## Search among crystals that contain selenium for a target minimum direct gap

The minimum direct gap of 15 crystals that contain selenium is calculated one candidate at a time, with MVS in VASP 6.6.1, until one reaches 3.960 eV within 0.100 eV. Structures were relaxed beforehand with r2SCAN.

Each candidate is listed with its known mean atomic mass:

| candidate | structure | mean atomic mass (u) |
|---|---|---|
| Mg2SeS | P-4m2 | 39.9 |
| AlCdAsSe | R3m | 73.3 |
| Cd4Te2SeS | P3m1 | 102.0 |
| ZnAlAsSe | R3m | 61.6 |
| ZnInAsSe | R3m | 83.5 |
| Mg2SeS | I-42d | 39.9 |
| MgCdSe2 | I-42d | 73.7 |
| Zn3Se2S | P3m1 | 64.4 |
| Zn4Te2SeS | P3m1 | 78.5 |
| Sr2TeSe | R-3m | 95.5 |
| AlHgAsSe | R3m | 95.4 |
| ZnTlAsSe | R3m | 105.9 |
| ZnBiAsSe | R3m | 107.1 |
| Hg3Se2S | P3m1 | 132.0 |
| Mg2SeS | R-3m | 39.9 |

For crystals that contain selenium, earlier results link a higher mean atomic mass to a smaller minimum direct gap in most cases. The choice follows this rule. Starting with AlHgAsSe gives a minimum direct gap of 1.687 eV. The value falls short of the target, so the next candidate has a lower mean atomic mass. Mg2SeS (P-4m2), at 39.9 u, gives 3.946 eV. This meets the target within the tolerance, so the search ends here with this crystal.